It was to be determined at which share of S replaced by Se the formation energy of ZrSn2S6 (single layer) comes to -0.5944 eV/atom within 0.0090 eV/atom. Calculations were performed with MACE at the MACE-MPA-0+D3(BJ) level. For this search, computations are limited to the settings 0, 16.7, 50, 83.3 and 100 %.

A first calculation was made at 0 %, yielding -0.7795 eV/atom. A value below the target was obtained in the first run, which used a setting at one end of the range. The search is therefore continued on the one remaining side, with 50 %. The result is -0.6903 eV/atom. The last step went in the right direction but not far enough. The next run was therefore made further on, at 83.3 %, and gave -0.6315 eV/atom.

As the last step fell short in the correct direction, the next run was performed at 100 %. It gave -0.5927 eV/atom. The target of -0.5944 eV/atom is thus met within the tolerance, and the search is ended after four runs. By interpolation between the runs, exactly -0.5944 eV/atom would be reached at about 99.3 %.